How to set the strain along [1-100] under uniaxial stress so that GaAlAs2 (R3m) reaches a chosen density

At what strain along [1-100] under uniaxial stress does GaAlAs2 (R3m) reach a density of 4.332 g/cm³, to within 0.007 g/cm³? Calculations with PBE in GPAW 26.7.0 can settle this. The choice is limited to -3, -1.5, 0, +1.5 and +3 %, so any answer has to be one of those.

The first run, at +1.5 %, gives 4.269 g/cm³. At this point the result is too low. The physics helps here: stretching a crystal usually lowers its density. So −1.5 % is the sensible next step, and it returns 4.337 g/cm³. That meets the target within the tolerance, and the search ends here.